Calculations with PET-OMat-S in UPET 0.3.1 were used to establish at which shear strain between [0001] and [11-20] the maximum zone-centre phonon frequency without LO shift of Nb3VC2 (P3m1) comes to 631.69 cm⁻¹, with a tolerance of 0.50 cm⁻¹. Runs can be carried out at 0, +1.2, +2.4 and +3.6 % and at no other settings.

The first setting tested was +1.2 %, giving 624.77 cm⁻¹.

As the result lies below the target and the trend is not yet known, a second point was calculated at +3.6 %, with the result 631.80 cm⁻¹. The target of 631.69 cm⁻¹ is thereby met within the tolerance, and the search was stopped.